Which of 10 crystals that contain oxygen has a shear modulus of 98 GPa, within 3 GPa? The shear modulus is calculated for one candidate at a time, with rVV10 in the unnamed code.

Earlier calculations give the formation energy of each candidate. The table lists them.

```json
[
  {"candidate": "HfZnGe2O5", "structure": "P3m1", "formation energy (eV/atom)": -1.86},
  {"candidate": "CoCuH4O4", "structure": "P-1", "formation energy (eV/atom)": -0.87},
  {"candidate": "Sr2TiSnO6", "structure": "P4/mmm", "formation energy (eV/atom)": -2.86},
  {"candidate": "ZnWO4", "structure": "C2/c", "formation energy (eV/atom)": -2.07},
  {"candidate": "WMoO6", "structure": "P2_1/m", "formation energy (eV/atom)": -2.17},
  {"candidate": "W3Te5O", "structure": "Cm", "formation energy (eV/atom)": -0.22},
  {"candidate": "MgO", "structure": "rock salt", "formation energy (eV/atom)": -2.92},
  {"candidate": "PtSe2O5", "structure": "C2/c", "formation energy (eV/atom)": -0.69},
  {"candidate": "CSO", "structure": "R3m", "formation energy (eV/atom)": -0.66},
  {"candidate": "Ba2TiSnO6", "structure": "P4/mmm", "formation energy (eV/atom)": -2.86}
]
```

Earlier results for crystals that contain oxygen show that a higher formation energy mostly goes with a lower shear modulus. We use this to choose. First candidate: PtSe2O5. Result: 18 GPa. The value is too low. A lower formation energy should help, so we try Sr2TiSnO6 (-2.86 eV/atom). It gives 97 GPa. So this is the crystal we wanted. It meets 98 GPa.